### The biaxial strain in the (0001) plane needed for a given volume per atom of AlIn3As3P (R3m)

At which biaxial strain in the (0001) plane does the volume per atom of AlIn3As3P (R3m) reach 26.813 Å³, within 0.040 Å³? Calculations with PET-OMat-S+D3(BJ) in UPET answer the question. Calculations are available only at -0.75, 0, +0.75 and +1.5 %.

The search begins at 0 %, which gives 26.281 Å³. So far the value is too low. It is known that stretching a crystal usually gives it more volume, and this points to +1.5 % as the next setting. The calculation there gives 26.836 Å³.

The result is within the tolerance, and with that the search is complete after two runs. By interpolation between the runs, the setting for exactly 26.813 Å³ is about +1.438 %.